Among 10 crystals that contain lead, the workflow seeks one with a minimum direct gap within 0.09 eV of 2.46 eV, calculating the minimum direct gap with rev-vdW-DF2 in CP2K 2026.2 for one candidate at a time. Geometries were relaxed with PBEsol in a preceding step. The following table gives the mean atomic mass of every candidate, known in advance.

```
candidate    structure  mean atomic mass (u)
Cd2Pb2SeS3        P3m1                   102
Pb3SeS2          P-3m1                   127
Pb6Te3Se2S        C2/m                   151
Mg2Pb2SeS3        P3m1                    80
PbZrO3            P4mm                    69
HfAl2PbO6       P4/mmm                    54
Zn2Pb2SeS3        P3m1                    90
PbBrF           P4/nmm                   102
MgPb3Te2Se2        R3m                   132
ZrTiPb2O6         I4mm                    65
```

Among crystals that contain lead, earlier results show that a higher mean atomic mass mostly goes with a smaller minimum direct gap. This guides the choice of candidates.

Run 1: Pb6Te3Se2S, giving 0.38 eV.

Since the value is too low, the next candidate is Zn2Pb2SeS3, whose mean atomic mass is lower (90 u). Result: 1.34 eV.

Next, with a lower mean atomic mass: ZrTiPb2O6 (65 u), giving 2.52 eV.

The search stops here, since this crystal matches 2.46 eV.